The search covers 12 crystals of space group Cm that contain sulfur. Goal: a band gap of 1.542 eV, within 0.070 eV. Each candidate is run separately with LDA in CP2K. For all candidates, the mean atomic mass is available beforehand:

| candidate | mean atomic mass (u) |
|---|---|
| Zn4Se3S | 66 |
| Mg3ZnS4 | 33 |
| Sn4TeSe6S | 92 |
| Mg7HgSe2S6 | 45 |
| Hg4Se3S | 134 |
| MoSnS4 | 57 |
| Cd4Se3S | 90 |
| Sc2GaInS6 | 47 |
| Mo4Te2SeS5 | 73 |
| Zn5PbSe3S3 | 72 |
| Co3Ni3Sn4Te2S2 | 82 |
| GeTe3S | 97 |

Earlier results for crystals of space group Cm that contain sulfur show that a higher mean atomic mass mostly goes with a smaller band gap. This guides the choice.

A first run on Mo4Te2SeS5 returns a band gap of 0.605 eV.

Too low. A crystal with a lower mean atomic mass comes next: Mg7HgSe2S6, at 45 u. It gives 1.750 eV.

The last two points suggest, on a straight line, a mean atomic mass of about 50 u. With 47 u, Sc2GaInS6 is the closest remaining choice, giving 1.243 eV.

No match was found. Given the rule that guided the search and the values found so far, the mean atomic mass of the wanted crystal should fall between 45 u and 47 u. Every untried candidate lies outside that range. The nearest value came from Mg7HgSe2S6, at 1.750 eV.